# Finding the biaxial strain in the (001) plane that gives GeO2 (rutile) the required density

The question is at which biaxial strain in the (001) plane the density of GeO2 (rutile) reaches 6.196 g/cm³, within 0.020 g/cm³. We answer it with rigid-ion Morse calculations in LAMMPS 22 Jul 2025. Keep in mind that the calculations are available at -2, -1, 0, +1 and +2 % and at no other settings.

Run 1 is at 0 % and yields 6.158 g/cm³.

The current value is too low, and stretching a crystal usually lowers its density. This points to -1 % as the next setting. The run gives 6.242 g/cm³.

The search ends without a match. Settings -1 % and 0 % are adjacent and bracket the target of 6.196 g/cm³, yet both miss the tolerance. Of the two, 0 % comes closest with 6.158 g/cm³. Interpolating linearly between them puts the target at roughly -0.5 %.